Crystals that contain boron: locating a crystal by its minimum optical phonon frequency

Question: which of 11 crystals that contain boron has a minimum optical phonon frequency of 53.6 cm⁻¹, within 10.0 cm⁻¹? Minimum optical phonon frequency was calculated one candidate at a time with r2SCAN in the unnamed plane-wave code. Each candidate already has a calculated volume per atom from earlier work. These are the values:

```
candidate  structure  volume per atom (Å³)
AgBSe2         I-42d                 19.11
Ga7BN8            Pm                 10.55
AlBO3           R-3c                  7.91
NbB2          P6/mmm                  9.23
BaInBO3F2      P-62c                 13.32
TaBO4       I4_1/amd                  8.84
ThOs2B2         Fddd                 15.16
GaB2Sb3         P3m1                 21.42
Al2BN3        P6_3mc                  8.98
Ga3B2P5          R3m                 16.73
Ga3InBSb5        R3m                 27.90
```

Earlier results for crystals that contain boron show that those with a larger volume per atom mostly have a lower minimum optical phonon frequency. That guides the choice here.

The first run, for Ga7BN8, gives 146.7 cm⁻¹.

That is above target. Next is ThOs2B2, with a larger volume per atom of 15.16 Å³. Result: 58.0 cm⁻¹.

That is close enough to 53.6 cm⁻¹ to be within the tolerance, so this crystal is the one sought.